At which pressure does the minimum direct gap of N (Pa-3) reach 6.2 eV, within 0.1 eV? We answer this with calculations using LDA in GPAW 26.7.0. The crystal structures themselves come from an earlier relaxation with HSE06+D3, a separate method. For this question, the runs are limited to 0, 2, 4 and 8 GPa. Other settings cannot be computed here.

We start at 4 GPa and get 6.6 eV.

We are above the target, and one run is not enough to know the direction. So the next run is at 8 GPa, and it gives 6.2 eV. This result is within the tolerance, and we are done after two runs.